Which of 14 crystals that contain germanium has an effective electron mass of 0.438 mₑ, to within 0.010 mₑ? The effective electron mass is calculated for one candidate after another with PBE in CP2K 2026.2. These results rest on structures relaxed earlier with r2SCAN.

From earlier calculations, minimum direct gap is already known for each candidate:

| candidate | minimum direct gap (eV) |
|---|---|
| Si2GeSnS8 (P3) | 1.1 |
| HfGeO4 (P6_3mc) | 4.6 |
| HfSi2GeO8 (P3m1) | 4.1 |
| SiGe3O8 (P2) | 2.5 |
| SiGe3O8 (C2/m) | 2.2 |
| SiGeSnO6 (Cc) | 2.8 |
| Y2HfGeO7 (Cm) | 2.3 |
| GeO2 (P6_222) | 3.4 |
| SiGeSnSe6 (Cc) | 1.4 |
| Mg2GeSnO6 (Cc) | 2.4 |
| SiGeSn2O8 (Imm2) | 1.8 |
| Mg2SiGeO6 (Cc) | 3.9 |
| ZrSiGe2O6 (Amm2) | 3.1 |
| SiGeSnS6 (Cc) | 1.9 |

For crystals that contain germanium, earlier results indicate that effective electron mass is mostly larger where minimum direct gap is larger. The search uses this to pick candidates.

The first candidate is SiGe3O8 (P2), with an effective electron mass of 0.271 mₑ.

Since the result is too low, GeO2 is chosen next for its larger minimum direct gap of 3.4 eV, and it gives 0.386 mₑ.

Next, Mg2SiGeO6 is chosen, since its minimum direct gap of 3.9 eV lies nearest to the 3.8 eV given by a straight line through the last two results. It gives 0.444 mₑ.

This crystal is the one that was looked for, and the search ends here.